Locating the biaxial strain in the (001) plane at which GaCuW2O8 (P2) attains a prescribed density

For GaCuW2O8 (P2), the aim is to find the biaxial strain in the (001) plane at which the density comes to 8.49 g/cm³ within 0.03 g/cm³. Calculations with PBEsol, carried out in the unnamed code, settle the matter. Runs are possible at no settings other than -3, -1.5, 0, +1.5 and +3 %, so the question can be answered only to within the spacing of this set.

At 0 %, the starting point, the result is 8.19 g/cm³. It is known that stretching a crystal usually lowers its density. With the current value too low, this fixes the side on which the search must continue, and the run with -1.5 % returned 8.33 g/cm³.

Taking the last two results as lying on a straight line gives an estimate of about -3.2 % for the target. The closest setting available is -3 %, where the calculation gives 8.48 g/cm³. The result falls within the tolerance of the target, and the search is complete after three runs.